It is to be determined at which biaxial strain in the (0001) plane a mean nearest-neighbour distance of 2.141 Å ± 0.001 Å is obtained for InN (wurtzite). LDA calculations are run in Quantum ESPRESSO for this. Only the settings -0.8, 0, +0.8 and +1.6 % can be used for the runs.

A starting run at 0 % yields 2.133 Å. It is known that stretching a crystal usually moves its atoms apart. With the current value too low, the search was therefore moved to +1.6 %, which gave 2.150 Å.

The last two runs are joined by a straight line, which meets the target at about +0.75 %. The nearest setting, +0.8 %, gives 2.141 Å. Since the tolerance is satisfied, the search stops at this point, after three runs.